A wanted ionisation energy among films that contain sulfur

The question is which of 11 films that contain sulfur comes within 0.06 eV of an ionisation energy of 4.77 eV. Calculations with PBE in VASP check one candidate at a time.

From earlier calculations, the candidates have the following band gaps:

\begin{tabular}{lrrr}
\hline
candidate & crystal structure & film & band gap (eV) \\
\hline
LiGaS2(110) & I-42d & 4.0 Å & 3.11 \\
SnPb4Se3S2(11-20) & R-3m & 8.6 Å & 1.00 \\
Ge4SnTe4S(010) & Cm & 4.2 Å & 0.87 \\
Zn6Se5S(010) & Cm & 6.0 Å & 2.02 \\
Zn3Se2S(11-20) & P3m1 & 6.0 Å & 2.07 \\
ZrGeSO3(001) & – & 11 Å, S at the surface & 1.13 \\
Cd2SeS(11-20) & – & 8 Å, Se at the surface & 1.78 \\
Cd5Se4S(11-20) & R3m & 4.3 Å & 1.92 \\
ZnS(11-20) & R3m & 9.6 Å & 2.44 \\
MgCdS2(11-20) & P3m1 & 8.2 Å & 2.49 \\
Pb6SeS5(110) & P2/m & 11.1 Å & 0.87 \\
\hline
\end{tabular}

The choice follows a trend seen in earlier results for films that contain sulfur. Those with a larger band gap mostly have a higher ionisation energy. For Zn6Se5S(010), the first candidate, the calculation gives 5.79 eV. That is too high, so the next candidate has a smaller band gap: Ge4SnTe4S(010), at 0.87 eV. It gives 4.77 eV. This crystal is the one the search looks for, and the search ends after two runs.